The task is to find, among 10 crystals that contain cobalt, one with a density of 13.34 g/cm³ to within 0.20 g/cm³. Candidates are calculated one by one with PET-OMat-S in UPET 0.3.1. The following table gives the known mean atomic mass of every candidate.

```
candidate    structure  mean atomic mass (u)
MnFe3CoPt3       P-4m2                   108
CoAsS             P2/m                    55
In6CoCu2Ag3       P2/m                   100
CoRuSi4           R-3m                    45
AlCoCu            I4mm                    50
Co3Ni2Ru          P3m1                    66
Co2PdPbO4         P2/m                    62
Al5Co4Pt        P4/mmm                    57
Li3Co4O4F3      I4/mmm                    27
Co2AgPd           P2/m                    83
```

In earlier results for crystals that contain cobalt, those with a higher mean atomic mass have mostly shown a higher density. The search makes use of this. The search begins with In6CoCu2Ag3, which gives 7.90 g/cm³. The result falls short of the target. The next candidate is therefore MnFe3CoPt3, whose mean atomic mass is higher at 108 u, and it yields 13.27 g/cm³. As the value meets the target of 13.34 g/cm³ within the tolerance, the search ends with this crystal.